Determination of the strain along [11-20] under uniaxial stress at which AlGa6As4P3 (R3m) attains a given density

The density of AlGa6As4P3 (R3m) is to be brought to 4.39 g/cm³, with a tolerance of 0.01 g/cm³, by varying the strain along [11-20] under uniaxial stress. All values are obtained from PET-OMat-S calculations in UPET. It is assumed that runs are possible at -3, -1.5, 0, +1.5 and +3 % and at no other settings.

At 0 %, the calculation yields 4.42 g/cm³. It is known that stretching a crystal usually lowers its density. With the current value too high, the setting is therefore moved to +1.5 %, and 4.39 g/cm³ is obtained. Since this lies within the tolerance, no further run is needed.